The task is to find the biaxial strain in the (0001) plane at which Si3Ge3N8 (R3) has a band gap of 4.89 eV, to within 0.03 eV. I use HSE06@PBE in GPAW for the runs. The geometries come from a prior relaxation carried out with LDA. In this workflow I am limited to the settings -1.6, -0.8, 0, +0.8 and +1.6 %.

I start at 0 %, which gives 4.72 eV.

That is too low, and one run does not tell me which way to go, so I make a second run at -1.6 %. It gives 4.90 eV. With that, the target is met and no further runs are needed.